A crystal with a minimum direct gap of 0.253 eV, within a tolerance of 0.060 eV, is sought among 11 crystals of four elements. Calculations are performed one crystal at a time, with optB88-vdW in SIESTA 5.4.2. Earlier calculations provide the mean nearest-neighbour distance for every candidate, as shown below.

| candidate | structure | mean nearest-neighbour distance (Å) |
|---|---|---|
| Sn2SbAsTe5 | P3m1 | 3.103 |
| ZnIn4CdO8 | F-43m | 2.160 |
| ScTi2AgO6 | I-42m | 2.046 |
| MgHgHF3 | Cmcm | 1.847 |
| GeBiSbTe4 | Cm | 3.023 |
| Ta2Sn2Pb4O13 | Imm2 | 2.097 |
| La2BeP2Te | P-6m2 | 2.521 |
| La2ZnP2Te | P-6m2 | 2.648 |
| HfHgCO | P3m1 | 2.058 |
| GeBiSbSe4 | Cm | 2.824 |
| La2CdP2Te | P-6m2 | 2.743 |

In earlier results for crystals of four elements, the mean nearest-neighbour distance and the minimum direct gap mostly move in opposite directions: a larger mean nearest-neighbour distance goes with a smaller minimum direct gap. This trend is used in selecting the next candidate. Ta2Sn2Pb4O13 was calculated first and yielded 1.753 eV. Since the value was above the target, GeBiSbSe4 was tried next, with a larger mean nearest-neighbour distance of 2.824 Å. The result was 0.370 eV. A linear estimate from the last two points places the target near a mean nearest-neighbour distance of 2.886 Å. The closest remaining candidate is GeBiSbTe4, at 3.023 Å, which yielded 0.323 eV. As the last result is too high, Sn2SbAsTe5, with a larger mean nearest-neighbour distance (3.103 Å), was calculated next and gave 0.264 eV. The target of 0.253 eV is thereby met within the tolerance, and this crystal is identified as the one sought.